We want the lattice parameter a of Au (fcc) to be 4.1542 Å, within 0.0030 Å. The question is which share of Au replaced by Co gives this. Calculations with PET-OMat-S in UPET 0.3.1 answer it. Calculations are available only at 0, 3.7, 6.25 and 12.5 %.

At 12.5 %, the first calculation gives 4.1049 Å. Since the first run sits at the end of the range and gives a value that is too low, only one direction is open. We try 3.7 %. This gives 4.1404 Å. Draw a straight line through the last two results. It meets the target near 0.3 %. We run at 0 %, the closest setting. The result is 4.1555 Å. The target of 4.1542 Å is reached within the tolerance. The search ends after three runs.